Which of 12 films with (100) faces has a band gap of 2.930 eV, within 0.100 eV? The band gap is calculated with r2SCAN in VASP 6.6.1, one candidate at a time. Earlier calculations give the mean nearest-neighbour distance for each candidate. The values are listed below.

| candidate | crystal structure | film | mean nearest-neighbour distance (Å) |
|---|---|---|---|
| NiPdSi2(100) | P2_1 | 4.5 Å | 2.3799 |
| Sr2TiSnO6(100) | P4/mbm | 11.3 Å | 2.0374 |
| CsCSN(100) | Pnma | 12.3 Å | 1.7912 |
| NaCuSe(100) | P4/nmm | 6.0 Å | 2.5455 |
| Ag3PS4(100) | Pmn2_1 | 7.5 Å | 2.2023 |
| IrW(100) | Pmma | 6.7 Å | 2.6637 |
| Al4RuMo(100) | Cmmm | 6.8 Å | 2.5991 |
| HfNiGe2(100) | Pmn2_1 | 7.8 Å | 2.4571 |
| YScInN3(100) | C2/m | 14.7 Å | 2.2133 |
| Al2BAsP2(100) | Imm2 | 9.2 Å | 2.1152 |
| TiSiO4(100) | C2/m | 4.4 Å | 1.7855 |
| CoNiSi4(100) | Pmmn | 7.5 Å | 2.2996 |

For films with (100) faces, mean nearest-neighbour distance and band gap mostly move in opposite directions in earlier results. A larger mean nearest-neighbour distance thus points to a smaller band gap. This rule is limited to films with (100) faces.

The first candidate is NaCuSe(100). Its band gap comes out at 0.683 eV. Since the result is too low, the next choice is Al2BAsP2(100), with a smaller mean nearest-neighbour distance of 2.1152 Å. The calculation gives 1.167 eV. Below target. We move to a smaller mean nearest-neighbour distance and calculate CsCSN(100), at 1.7912 Å. This gives 4.865 eV. The last two results, joined by a straight line, suggest a mean nearest-neighbour distance of about 1.9607 Å. Next is Sr2TiSnO6(100), whose mean nearest-neighbour distance of 2.0374 Å comes nearest. It gives 2.945 eV. The result matches the target within the tolerance. The search ends with this crystal after four runs.